# Tuning the minimum direct gap of Cd2SeSO8 (Amm2) by biaxial strain in the (001) plane

Calculations with PBE+D3(BJ) in CP2K are used to find the biaxial strain in the (001) plane at which the minimum direct gap of Cd2SeSO8 (Amm2) comes to 2.16 eV, to within 0.01 eV. Calculations are available only at -1.6, -0.8, 0, +0.8 and +1.6 %.

Initially, a run is made at 0 %. It returns 2.22 eV.

The value is too high, and one run alone does not indicate the direction of change. A second run at −0.8 % is therefore made, giving 2.28 eV.

On a linear estimate from the last two points, the target would be met at about +0.80 %. A run at +0.8 %, the nearest setting available, gives 2.16 eV.

With this result inside the tolerance, the search is complete after three runs.